A crystal with a specified formation energy from among crystals that contain barium

To find a crystal among 11 crystals that contain barium with a formation energy of -3.136 eV/atom (within 0.100 eV/atom), candidates were calculated one after another at the r2SCAN level using VASP 6.6.1. From earlier calculations, the mean nearest-neighbour distance is available for all candidates. These values are listed below.

```json
[
  {"candidate": "BaHfGa2O6", "structure": "P4/mmm", "mean nearest-neighbour distance (Å)": 2.052},
  {"candidate": "BaRh2Sb2", "structure": "I4/mmm", "mean nearest-neighbour distance (Å)": 2.797},
  {"candidate": "Ba2Ca2BiAsS", "structure": "I4mm", "mean nearest-neighbour distance (Å)": 2.993},
  {"candidate": "BaBiO3", "structure": "cubic perovskite", "mean nearest-neighbour distance (Å)": 2.371},
  {"candidate": "BaSrZrTiO6", "structure": "Pm", "mean nearest-neighbour distance (Å)": 2.123},
  {"candidate": "BaPb2", "structure": "CdI2 type", "mean nearest-neighbour distance (Å)": 3.249},
  {"candidate": "Ba2TaInO6", "structure": "Fm-3m", "mean nearest-neighbour distance (Å)": 2.199},
  {"candidate": "Ba2LaRuO6", "structure": "P-1", "mean nearest-neighbour distance (Å)": 2.160},
  {"candidate": "Ba3AlPO7", "structure": "P6_3mc", "mean nearest-neighbour distance (Å)": 1.851},
  {"candidate": "Ba2TiNbO6", "structure": "Fm-3m", "mean nearest-neighbour distance (Å)": 2.196},
  {"candidate": "Ba2CuWO6", "structure": "I4/mmm", "mean nearest-neighbour distance (Å)": 2.108}
]
```

In earlier results for crystals that contain barium, crystals with a larger mean nearest-neighbour distance mostly had a higher formation energy as well, which guides the selection here.

1. The first candidate is Ba2TaInO6, with a calculated formation energy of -3.014 eV/atom.
2. As the result is too high, Ba2LaRuO6 was taken next because of its smaller mean nearest-neighbour distance, 2.160 Å, and it gives -2.708 eV/atom.
3. The value for Ba2LaRuO6 departs further from the target, against the expected trend, so the mean nearest-neighbour distance is evidently not the only factor. As the result is too high, BaHfGa2O6 was taken next because of its smaller mean nearest-neighbour distance, 2.052 Å, and it gives -2.467 eV/atom.
4. This result for BaHfGa2O6 goes against the rule of thumb, moving away from the target, and so the mean nearest-neighbour distance cannot be all that matters. With the result above the target, we turned to Ba3AlPO7, whose mean nearest-neighbour distance of 1.851 Å is smaller, and found -3.066 eV/atom.

Since this lies within the tolerance, this crystal is the one that was looked for, and four runs were needed in all.